Goal: find the share of Sr replaced by Ca at which the formation energy of Sr2InPd2 (C2/c) equals −0.7233 eV/atom to within 0.0030 eV/atom. Method: r2SCAN calculations in VASP. Runs can be done at 0, 25, 50, 75 and 100 %, and at no other setting.

We start at 50 %. The result is −0.7333 eV/atom. The value is below the target. With only one run we cannot tell which way to move, so we try 25 %. The result is −0.7215 eV/atom. The result meets the target of −0.7233 eV/atom within the tolerance. The search stops here. Exactly −0.7233 eV/atom would lie at about 28.8 %, by interpolation between the runs.